Which biaxial strain in the (110) plane brings TaC (rock salt) to the wanted volume per atom

I searched for the biaxial strain in the (110) plane at which the volume per atom of TaC (rock salt) is 10.96 Å³, give or take 0.01 Å³, using r2SCAN in the unnamed plane-wave code. For the setting itself, the options are limited to -1.5, -1, -0.5 and 0 %.

The first run, at 0 %, gave 11.11 Å³. With the current value too high, and given that stretching a crystal usually gives it more volume, the sensible next step was -1 %. It produced 10.96 Å³. That was close enough, so the search ended after two runs.